At which pressure does the volume per atom of B4As2PN (Pmm2) reach 12.94 Å³, within 0.09 Å³? I answer this with GFN1-xTB calculations in tblite. The workflow only runs at a fixed set of settings, so I can choose among 0, 1.5, 3, 4.5 and 6 GPa and no other values.

My first run is at 0 GPa and gives 14.46 Å³.

At this point the result was too high. It is known that pressure lowers the volume per atom, so the next run used 1.5 GPa and gave 13.78 Å³.

From the last two runs, a linear estimate gives roughly 3.4 GPa. I use 3 GPa, as close as the settings allow, and get 13.31 Å³.

A linear estimate from the last two runs puts the target near 4.2 GPa, so I run at 4.5 GPa, the closest setting available. It gives 12.95 Å³.

That is within the tolerance, so the search stops here.